# A search among crystals of space group P4mm for a given minimum direct gap: progress report

The question is which of 9 crystals of space group P4mm has a minimum direct gap of 2.5 eV, within 0.1 eV. We calculate the minimum direct gap with TPSS in VASP, one candidate at a time. We did not relax the structures with the same method. They had been relaxed with PBEsol before these calculations. The following table lists the mean atomic mass of each candidate, known before the search.

```
candidate   mean atomic mass (u)
ZrTiPb2O6                     65
TiSnPb2O6                     68
HfTiPb2O6                     74
Ta3VO10                       54
Ba3ZrTi2O9                    50
PbZrO3                        69
KNaMg2As2                     43
Ta3SbO10                      59
Ta3NbO10                      57
```

We let earlier results guide the search. For crystals of space group P4mm, those with a higher mean atomic mass have mostly shown a larger minimum direct gap.

For the first candidate, PbZrO3, the result is 2.7 eV.

The result is above the target, which points to a crystal with a lower mean atomic mass. Next is ZrTiPb2O6 (65 u), giving 2.1 eV.

Drawing a straight line through the last two results, we expect the target at a mean atomic mass of roughly 68 u. TiSnPb2O6, with 68 u, is the nearest remaining candidate and gives 2.1 eV.

The search has ended without a match. Taken together, the results so far and the rule that guided the search place the wanted crystal at mean atomic mass between 68 u and 69 u, but none of the untried candidates falls in that range. The nearest result came from PbZrO3, at 2.7 eV.